**A screen of films with (0001) faces for a chosen minimum direct gap**

Among 11 films with (0001) faces, the workflow searches for one with a minimum direct gap of 0.89 eV within 0.10 eV. The minimum direct gap is obtained from PBE calculations in GPAW, one candidate at a time.

For each candidate, the mean nearest-neighbour distance is already known from previous calculations and is listed below.

```
candidate       crystal structure    film  mean nearest-neighbour distance (Å)
Rb3Bi(0001)              P6_3/mmc   5.8 Å                               3.8681
LuF3(0001)                  P-3c1   3.4 Å                               2.2596
Na3P(0001)               P6_3/mmc  17.7 Å                               2.8986
Si3N4(0001)                P6_3/m   5.9 Å                               1.6758
SiO2(0001)                 P3_221   7.3 Å                               1.6014
Sn3N4(0001)                P6_3/m   3.5 Å                               2.0314
AlP(0001)                    R-3m   6.6 Å                               2.2559
TlMo3Te3(0001)             P6_3/m   9.2 Å                               2.7891
InCu3O2(0001)                R-3m   6.5 Å                               1.9449
TiC(0001)                P6_3/mmc   4.3 Å                               2.0188
Li3Bi(0001)              P6_3/mmc  12.8 Å                               2.7413
```

Among films with (0001) faces, a larger mean nearest-neighbour distance has mostly gone with a smaller minimum direct gap in earlier results. This trend guides the choice of candidates.

For the first candidate, Rb3Bi(0001), the calculation gives 0.29 eV.

The result is below the target. The search therefore moves to a crystal with a smaller mean nearest-neighbour distance, Na3P(0001) (2.8986 Å), which gives 0.46 eV.

The last result falls short of the target, so Li3Bi(0001) is calculated next, with a smaller mean nearest-neighbour distance of 2.7413 Å. It gives 0.93 eV.

This crystal is the one that was looked for, so the search ends here.